Among 9 crystals of space group Cm that contain nitrogen, we look for one whose mean nearest-neighbour distance comes to 2.094 Å, allowing 0.010 Å. The mean nearest-neighbour distance is obtained with PET-OMat-S in UPET, candidate by candidate. As a guide, the known mean atomic mass of each candidate is collected in the table that follows.

| candidate | mean atomic mass (u) |
|---|---|
| YGa2InN4 | 49.9 |
| Al2Ga3InN6 | 38.5 |
| Sc3AlGa2N6 | 32.1 |
| Ti2Nb3VN6 | 42.5 |
| Al2In6SbN7 | 60.2 |
| Y2Sc2AlN5 | 36.5 |
| ScAl7N8 | 21.6 |
| In2PN | 68.7 |
| Zr2Ta3NbN3 | 95.6 |

In the search that follows, one guide is the trend seen earlier for crystals of space group Cm that contain nitrogen: where the mean atomic mass is higher, the mean nearest-neighbour distance is mostly larger as well.

A first calculation, for Sc3AlGa2N6, yields a mean nearest-neighbour distance of 1.989 Å. This is too low, so a crystal with a higher mean atomic mass comes next: YGa2InN4, with 49.9 u. It gives 2.113 Å. Fitting a straight line to the last two results gives about 47.2 u as the mean atomic mass for the target. With 42.5 u, Ti2Nb3VN6 is the nearest candidate left, and it comes out at 2.096 Å. Since this falls within the tolerance, the search is complete and this crystal is the answer.